**Screening of crystals of space group R32 for a set effective electron mass**

Among 11 crystals of space group R32, a crystal with an effective electron mass of 1.19 mₑ, within 0.04 mₑ, is sought. Each effective electron mass comes from an r2SCAN calculation in the unnamed code, done one candidate after another. Earlier calculations give the minimum direct gap for each candidate, as listed below.

```
candidate  minimum direct gap (eV)
LaAl2AsO6                    1.336
SrSc2TiO6                    2.712
BaZrAl2O6                    3.552
LuAlO3                       4.987
ScInO3                       3.773
ScGaO3                       4.661
KLiTa2O6                     3.047
CdSnO3                       1.308
LaYAl2O6                     5.091
ZnSnO3                       1.973
BaSc2SnO6                    1.857
```

In earlier results for crystals of space group R32, crystals with a larger minimum direct gap mostly show a larger effective electron mass, and the candidates are chosen accordingly. ScGaO3 is the first candidate. Its effective electron mass is 0.50 mₑ. Too low. Next comes LaYAl2O6, whose minimum direct gap is larger at 5.091 eV, and it gives 1.19 mₑ. This is within the tolerance of the target, so this crystal is the one sought.